Films with (110) faces with a chosen ionisation energy

Using VASP with PBEsol, the ionisation energy is calculated for one of 12 films with (110) faces after another, until one comes within 0.1 eV of 6.1 eV. For each candidate, the band gap is known from earlier calculations:

| candidate | crystal structure | film | band gap (eV) |
|---|---|---|---|
| Rb2Se3(110) | Cmc2_1 | 12.5 Å | 0.93 |
| ZrHfO4(110) | I4_1/a | 3.6 Å | 3.65 |
| LuPO4(110) | I4_1/amd | 7.2 Å | 4.56 |
| Cd2Ge2BiAs3(110) | – | 8 Å, Bi at the surface | 0.33 |
| Cs2NiO2(110) | I4/mmm | 6.2 Å | 1.14 |
| CsK2I3(110) | – | 10 Å, K at the surface | 2.91 |
| SnO2(110) | I4_1/amd | 5.7 Å | 1.99 |
| Pb3TeSe2(110) | I4/mmm | 9.3 Å | 0.54 |
| SiO2(110) | rutile | 14.8 Å | 3.86 |
| In2O3(110) | C2/m | 6.4 Å | 1.28 |
| Be3Te2O(110) | – | 12 Å, O at the surface | 0.64 |
| GeS2(110) | I-42d | 5.9 Å | 1.96 |

In earlier results for films with (110) faces, the ones with a larger band gap mostly had a higher ionisation energy as well. This serves as a guide for the search. The first candidate is Cs2NiO2(110), and its ionisation energy comes out as 3.5 eV. Since the result is below the target, a crystal with a larger band gap comes next. ZrHfO4(110), at 3.65 eV, gives 6.1 eV. So this is the crystal in question, and the search stops after two runs.